In this part I wanted to find out at which strain along [010] under uniaxial stress the mean nearest-neighbour distance of TiPtSi2 (Pmmm) reaches 2.55 Å, within 0.01 Å. To answer this I ran calculations with PBEsol in VASP 6.6.1. Only -3.6, -2.4, -1.2 and 0 % could be used as settings in my runs.

I started at 0 % and got 2.59 Å. Because stretching a crystal usually moves its atoms apart, and my value was too high, I tried -2.4 % next and obtained 2.57 Å.

That step was in the right direction, though not large enough, so I kept going to -3.6 %. There I got 2.55 Å. Because this result is within the tolerance of the target, I did not need any further runs.